For LaLuO3 (P-3m1), the minimum direct gap should reach 3.110 eV, within 0.004 eV. The pressure needed is found with AM05 in SIESTA. The crystal structures come from an earlier relaxation with PBE. The choice is limited to 0, 1.5, 3 and 6 GPa, since runs are possible only there.

The first run, at 0 GPa, gives 3.193 eV. At the first setting, which lies at one end of those available, the value is too high. It follows that the next candidate is 3 GPa. This run gives 3.151 eV. Through the last two results, a straight line meets the target at about 5.9 GPa, so the next run is at 6 GPa. It gives 3.109 eV. The result is within the tolerance, and no further run is needed.